**Locating a desired elastic constant C11 among crystals of space group R3m that contain selenium**

The aim was to identify which of 13 crystals of space group R3m that contain selenium had an elastic constant C11 of 86.99 GPa within 1.00 GPa. Candidates were calculated one after the other with PET-MAD-S 1.6 in UPET. The following table lists the candidates together with their volume per atom, taken from earlier calculations.

```json
[
  {"candidate": "Pb5Te2Se2S", "volume per atom (Å³)": 31.16},
  {"candidate": "Cd2Hg5Se7", "volume per atom (Å³)": 29.53},
  {"candidate": "Mg2Cd2HgSe5", "volume per atom (Å³)": 28.04},
  {"candidate": "Cd3Hg2SeS4", "volume per atom (Å³)": 26.34},
  {"candidate": "Zn3Hg2SeS4", "volume per atom (Å³)": 22.63},
  {"candidate": "Zn5Cd2Se7", "volume per atom (Å³)": 24.40},
  {"candidate": "Hg5Te2Se2S", "volume per atom (Å³)": 31.29},
  {"candidate": "Cd5Te2Se2S", "volume per atom (Å³)": 30.52},
  {"candidate": "Zn5Te2Se2S", "volume per atom (Å³)": 24.34},
  {"candidate": "CoCuSeO", "volume per atom (Å³)": 13.94},
  {"candidate": "MgPbTeSe", "volume per atom (Å³)": 27.76},
  {"candidate": "Sn4Te3SeS4", "volume per atom (Å³)": 28.19},
  {"candidate": "Zn5Te4Se", "volume per atom (Å³)": 27.35}
]
```

Among crystals of space group R3m that contain selenium, a larger volume per atom had mostly gone with a lower elastic constant C11 in earlier results, and this was used to select the next candidate. First, 77.75 GPa was obtained for MgPbTeSe. As the result was too low, Cd3Hg2SeS4 followed, with a smaller volume per atom of 26.34 Å³. It gave 75.54 GPa. The result for Cd3Hg2SeS4 moved away from the target, contrary to the rule of thumb, so the volume per atom did not determine the outcome alone. The search continued. Since the value fell short of the target, the next candidate was chosen with a smaller volume per atom. The calculation for Zn5Te2Se2S (24.34 Å³) yielded 98.36 GPa. A straight line through the last two results placed the target at a volume per atom of about 25.34 Å³. Of the remaining candidates, Zn5Cd2Se7 came closest, with 24.40 Å³, and gave 87.42 GPa. The candidate Zn5Cd2Se7 met the target of 86.99 GPa with 87.42 GPa, after four runs.